BiTe (CsCl type): adjusting volume per atom to reach a given pressure

We looked for the volume per atom that brings the pressure of BiTe (CsCl type) to 3.3 GPa (tolerance 0.4 GPa), calculating with PBE in VASP. The settings open to us are limited to 28.316, 28.766, 29.964, 31.163, 32.062 and 32.961 Å³.

A first calculation at 29.964 Å³ yields 0.2 GPa. A smaller volume means a higher pressure, as is well established. With the value too low, the search moves to 28.766 Å³ and obtains 2.5 GPa. Drawing a straight line through the last two results suggests about 28.35 Å³. The nearest setting we can use is 28.316 Å³, giving 3.6 GPa. At 28.316 Å³ the result, 3.6 GPa, meets the target. The search needed three runs.